Searching films with (100) faces for a target maximum atomic spin moment

There are 9 films with (100) faces to choose from. We want one with a maximum atomic spin moment of 2.95 μB, give or take 0.09 μB. Each candidate is calculated in turn with vdW-DF-C09 in SIESTA. Before these calculations, the structures had been relaxed with PBEsol. The density of states near the Fermi level of every candidate is already known from earlier calculations. Here they are.

| candidate | crystal structure | film | DOS within 0.2 eV of the Fermi level (states/eV per atom) |
|---|---|---|---|
| VSnO4(100) | Cmmm | 9.7 Å | 0.194 |
| NiCu(100) | C2/m | 16.2 Å | 1.119 |
| Ni3CuPd2(100) | – | 13 Å, Cu at the surface | 1.466 |
| Ni3Pd2Pt(100) | – | 13 Å, Pt at the surface | 1.712 |
| LaFeSi(100) | P4/nmm | 4.0 Å | 0.426 |
| MnGaNi2(100) | I4/mmm | 3.7 Å | 0.588 |
| Ni3AuPd2(100) | – | 13 Å, Au at the surface | 1.468 |
| TaCrO4(100) | Cmmm | 9.7 Å | 0.408 |
| NiPd(100) | – | 13 Å, Pd at the surface | 1.624 |

For films with (100) faces, earlier results point one way. When the density of states near the Fermi level is higher, the maximum atomic spin moment is mostly smaller. That helps decide which candidate to try.

For Ni3AuPd2(100), the first candidate, the maximum atomic spin moment is 0.79 μB. To bring the value up, we need a lower density of states near the Fermi level. TaCrO4(100) has 0.408 states/eV per atom and gives 2.93 μB. So the search has found its crystal. It took two runs.